# Finding the pressure at which H4SeC7 (Pbca) has a desired effective electron mass

Using the unnamed code with rVV10, we searched for the pressure that brought the effective electron mass of H4SeC7 (Pbca) to 1.52 mₑ, within a tolerance of 0.06 mₑ. Only the settings 0, 1, 2 and 4 GPa were available for the calculations.

The starting point was 0 GPa, with a result of 2.27 mₑ. With the first result too high at an end of the available range, all remaining candidates lay on a single side. 1 GPa was tried next and gave 1.93 mₑ. Drawing a straight line through the last two points gave an estimate of about 2.2 GPa. The nearest available setting was 2 GPa, which gave 1.68 mₑ. The previous step moved toward the target without reaching it. A run further along, at 4 GPa, yielded 1.40 mₑ. Between 2 GPa and 4 GPa, two adjacent settings, the result crossed the target of 1.52 mₑ without either value falling within the tolerance. The nearest result, 1.40 mₑ, was obtained with 4 GPa. By linear interpolation, the target corresponded to about 3.1 GPa.